Searching crystals that contain gallium for a chosen bulk modulus

Among 8 crystals that contain gallium, we looked for one with a bulk modulus of 79 GPa, allowing 5 GPa, and evaluated the candidates one by one with PET-OMAD-S+D3(BJ) in UPET. The table below lists the formation energy of each candidate, as known from earlier calculations.

| candidate | formation energy (eV/atom) |
|---|---|
| Sc2Ga3InN6 (P-3m1) | −0.85 |
| ScAl2GaN4 (P-42m) | −1.32 |
| YSc5GaN7 (Cm) | −1.87 |
| Ga4InN5 (I-4m2) | −0.53 |
| Al3Ga2In5As10 (Pm) | −0.21 |
| GaInSb2 (P3m1) | 0.00 |
| AlGa2BiN4 (Pm) | −0.40 |
| Al4GaP5 (Imm2) | −0.48 |

Since crystals that contain gallium with a higher formation energy have mostly shown a lower bulk modulus in earlier results, the candidates are chosen with this in mind.

A first calculation for ScAl2GaN4 yields a bulk modulus of 183 GPa. Since the result is too high, we chose AlGa2BiN4, whose formation energy is higher at −0.40 eV/atom, and obtained 153 GPa. Too high, so a higher formation energy was needed next. GaInSb2, with a formation energy of 0.00 eV/atom, yields 49 GPa. A linear estimate from the last two results points to a formation energy of about −0.12 eV/atom. Among those left, Al3Ga2In5As10 (−0.21 eV/atom) is closest, with a result of 64 GPa. Taken together, the results so far and the rule guiding the search place the wanted crystal at a formation energy between −0.40 eV/atom and −0.21 eV/atom, but none of the remaining untried candidates falls in that range. The closest result was that of Al3Ga2In5As10, at 64 GPa, so the search ends here after four runs without a match.